## Tuning ZrGeO4 (I4_1/a) to a set minimum direct gap through the biaxial strain in the (001) plane

Search for ZrGeO4 (I4_1/a): at what biaxial strain in the (001) plane is the minimum direct gap equal to 5.75 eV, within 0.03 eV? Each run is a TASK calculation in VASP. The calculations use structures relaxed beforehand with HSE06. Runs are available only at -1.5, -0.75, 0, +0.75 and +1.5 %.

Starting at +1.5 % gives 5.22 eV. First run: extreme setting, value too low. Remaining settings lie on one side. Run at +0.75 % gives 5.36 eV.

By a straight line through the last two results, the target lies near −1.34 %. So the next run is at −1.5 %. It gives 5.74 eV. The run at −1.5 % gives 5.74 eV, which meets the target. Total: three runs.